At what biaxial strain in the (001) plane does the density of InF3 (ReO3 type) reach 4.002 g/cm³ within 0.010 g/cm³? Runs with MACE-MPA-0 in MACE settle this. Calculations are available only at -3.6, -2.4, -1.2 and 0 %, so the answer must be chosen from these settings.

Starting at 0 % gives 3.832 g/cm³.

Because stretching a crystal usually lowers its density, a value that is too low calls for a move to -2.4 %. That setting gives 3.997 g/cm³. This agrees with the target of 4.002 g/cm³ within the tolerance, so the search ends after two runs.